Biaxial strain in the (0001) plane as a control on the band gap of SnSeS (P3m1)

At which biaxial strain in the (0001) plane does the band gap of SnSeS (P3m1) reach 1.242 eV, within 0.010 eV? We answer this with r2SCANh calculations in VASP. Structure relaxation was done separately, with PBE+D3(BJ), before these runs. Only the settings -1.6, -0.8, 0, +0.8 and +1.6 % are available for runs.

Starting at 0 % gives 1.147 eV. Too low, but a single point does not tell the direction. The second run, at -1.6 %, gives 1.042 eV. A straight line through the last two runs reaches the target at about +1.45 %. The nearest available setting is +1.6 %, which gives 1.239 eV. This meets the target of 1.242 eV within the tolerance, and the search stops.